Which pressure puts the volume per atom of Cu3AsP (P-6m2) at 16.5 Å³, allowing 0.1 Å³ either way? Runs with PBEsol in VASP provide the answer. Runs were possible at a fixed set of values, namely 0, 2, 4 and 8 GPa.

A first run at 0 GPa returns 16.8 Å³.

A known effect guides the next step: pressure lowers the volume per atom. The value so far is too high. So the search moves to 2 GPa. That run gives 16.5 Å³.

This result is close enough to the target of 16.5 Å³. The search is over after two runs.